The question addressed here is which pressure gives NaAlSi (P4/nmm) an elastic constant C12 of 53.56 GPa, to within 1.00 GPa. Runs are carried out with PET-OMAD-S in UPET. Only the settings 0, 2, 4 and 6 GPa are available for these runs.

At 0 GPa, the starting point, the result is 34.62 GPa. Next is 2 GPa, which gives 42.12 GPa. It was chosen because the first run, at an extreme of the range, gave a value below the target, so only one side of the range was left to search. Continuing in the same direction, since the last step did not go far enough, a run at 6 GPa gives 53.71 GPa. This falls within tolerance, so the search is complete after three runs.